Searching among point defects in crystals that contain indium for a crystal with a target substitution energy

Out of 12 point defects in crystals that contain indium we seek one whose substitution energy is 2.0 eV to within 0.2 eV, computing the substitution energy for one candidate at a time with r2SCAN in the unnamed code.

The distance to the site's neighbours of each candidate is known from earlier calculations and is listed in the table below.

\begin{tabular}{lrrr}
\hline
candidate & crystal structure & defect & mean distance to neighbours (Å) \\
\hline
MgAlInO4 & R3m & Ge-doped, cell of 28 atoms & 1.905 \\
Al3GaIn2N6 & P3m1 & Si-doped, cell of 36 atoms & 2.400 \\
Sc3InN4 & P4/mmm & C-doped, cell of 32 atoms & 2.289 \\
RbIn2Au4 & I4/mcm & Cs-doped, cell of 28 atoms & 3.544 \\
Ti2In5 & P4/mbm & Nb-doped, cell of 28 atoms & 3.018 \\
In2Se3 & – & As-doped, sheet, cell of 30 atoms & 2.703 \\
Sc3Ga2InN6 & Cm & Si-doped, cell of 24 atoms & 2.022 \\
Ti2InN & P6\_3/mmc & Cd-doped, cell of 32 atoms & 3.028 \\
GaIn2Sb2As & Cm & Al-doped, cell of 36 atoms & 2.623 \\
AlGa2In3N6 & Cm & Ge-doped, cell of 36 atoms & 1.908 \\
In2CO & P3m1 & N-doped, cell of 36 atoms & 2.187 \\
InNi3Sn2 & P6/mmm & Ga-doped, cell of 36 atoms & 2.545 \\
\hline
\end{tabular}

A guide for the search comes from earlier results for point defects in crystals that contain indium. Within this group, a larger distance to the site's neighbours mostly goes with a lower substitution energy. Starting with Si-doped Al3GaIn2N6, the calculated substitution energy is 5.4 eV. The result lies above the target, which points to a larger distance to the site's neighbours. The next candidate is Cd-doped Ti2InN, with 3.028 Å, and it gives 0.2 eV. From the last two points, a straight line suggests a distance to the site's neighbours of about 2.811 Å. Among those left, As-doped In2Se3 is closest at 2.703 Å. Its result is 1.9 eV. With this the search is complete. This crystal meets the target of 2.0 eV within the tolerance.